**A search among tantalum-doped crystals for a specified change in volume per atom**

This brief records a search among 11 tantalum-doped crystals for a change in volume per atom of 1.302 % (tolerance 0.080 %). Each candidate is calculated in turn with the unnamed plane-wave code at the r2SCAN+D3(BJ) level. Previous calculations give the following distances to the site's neighbours for the candidates.

| candidate | crystal structure | defect | mean distance to neighbours (Å) |
|---|---|---|---|
| Zr2TiSe4S2 | P3m1 | Ta-doped, cell of 36 atoms | 2.5949 |
| NbS2 | CdI2 type | Ta-doped, cell of 27 atoms | 2.4473 |
| Hf5NbC6 | P-3m1 | Ta-doped, cell of 48 atoms | 2.2515 |
| HfNbSnS6 | P3m1 | Ta-doped, cell of 36 atoms | 2.4710 |
| NbGaO4 | P2/c | Ta-doped, cell of 48 atoms | 1.9930 |
| W4Te3S5 | Cm | Ta-doped, cell of 24 atoms | 2.5022 |
| SrZrO3 | Pnma | Ta-doped, cell of 40 atoms | 2.0144 |
| CaTiO3 | Pnma | Ta-doped, cell of 40 atoms | 1.9706 |
| HfSe2 | CdI2 type | Ta-doped, cell of 27 atoms | 2.6016 |
| Hf3Te2S4 | P3m1 | Ta-doped, cell of 36 atoms | 2.5097 |
| SrZrTeO6 | P312 | Ta-doped, cell of 54 atoms | 2.0025 |

In earlier results for tantalum-doped crystals, the distance to the site's neighbours and the change in volume per atom mostly move in opposite directions, so that a larger distance to the site's neighbours tends to accompany a smaller change in volume per atom. This informs the choice of candidate.

Ta-doped Hf3Te2S4 is calculated first. Its change in volume per atom is -1.325 %. The value lies below the target. Moving to a smaller distance to the site's neighbours, the next choice is Ta-doped CaTiO3 (distance to the site's neighbours: 1.9706 Å), with the result 1.341 %. With this result inside the tolerance, the crystal is identified and the search stops.